The question here is at which share of Se replaced by P the lattice parameter a of ZnCd4Se5 (I-4m2) reaches 4.20 Å, within 0.01 Å. I answered it with PBEsol calculations in VASP. We were limited to runs at 0, 4, 10 and 20 %.

I started at 20 %. This gives 4.13 Å. The first result, taken at the outermost setting, was under the target. The search can only move one way from there, so 4 % followed, giving 4.22 Å. A linear estimate from the last two runs puts the target near 7.6 %. The closest setting I can use is 10 %. The result there is 4.16 Å. No setting meets the target of 4.20 Å. It falls between the results for 4 % and 10 %, which are neighbours. Both results miss the tolerance. The best choice is 4 %, which gives 4.22 Å. Linear interpolation puts the target at about 6.0 %.